At what pressure is the lattice parameter c of Ba2TiNbO6 (P4/mmm) equal to 7.928 Å, within 0.007 Å? We answer with AM05 runs in SIESTA. Only the settings 0, 2.5, 5, 7.5 and 10 GPa can be used for runs.

Start at 0 GPa: the result is 8.072 Å.

With the value too high and given that pressure usually shortens the lattice parameters, the search moves to 2.5 GPa. Result: 8.034 Å.

A straight line through the last two runs reaches the target at about 9.5 GPa. The nearest available setting is 10 GPa, which gives 7.932 Å.

This matches 7.928 Å within the tolerance, which ends the search.